# Tuning the volume per atom of RbReO4 (I4_1/a) by biaxial strain in the (100) plane

We search for the biaxial strain in the (100) plane at which the volume per atom of RbReO4 (I4_1/a) reaches 18.84 Å³ within 0.03 Å³, computing each run with PET-MAD-S 1.6 in UPET. We restrict the calculations to the settings 0, +1, +2 and +3 %, since the setup admits no others.

The first run, at 0 %, gives 18.49 Å³. The current value is too low. Since stretching a crystal usually gives it more volume, the search moves to +1 %, which gives 18.66 Å³. From a linear estimate through the last two points, the target lies at about +2.1 %. At the nearest setting, +2 %, we find 18.84 Å³. This is close enough to the target of 18.84 Å³, and the protocol ends after three runs.